Our task is to find, among 8 crystals that contain potassium, a crystal with an effective hole mass of 1.805 mₑ, within 0.008 mₑ. Each candidate gets its own TPSS calculation in VASP. The geometry comes from another method: we relax each crystal structure with r2SCAN before computing anything else. We know the minimum direct gap of every candidate from earlier calculations. The table shows them.

```
candidate,minimum direct gap (eV)
KScHf2O6 (Amm2),3.83
KYZr2O6 (P4/mmm),3.17
KYTi2O6 (P4/mmm),2.18
KScZr2O6 (Amm2),3.88
KScTi2O6 (Amm2),3.07
KYSn2O6 (P4/mmm),2.58
KYHf2O6 (P4/mmm),3.56
KScSn2O6 (Amm2),2.39
```

For crystals that contain potassium, earlier results tell us something useful: when the minimum direct gap is larger, the effective hole mass is mostly larger too. So we let the minimum direct gap steer the search.

We start with KYSn2O6, and its effective hole mass comes out at 1.611 mₑ.

The result is below the target, so we go for a larger minimum direct gap. With KYHf2O6, at 3.56 eV, we get 1.554 mₑ.

The result for KYHf2O6 moves away from the target, against the rule of thumb, so minimum direct gap is not all that matters. We keep searching. Since we're below the target, we try KScZr2O6, with its larger minimum direct gap of 3.88 eV. It gives 1.803 mₑ.

So this is the crystal we are looking for, and we stop after three runs.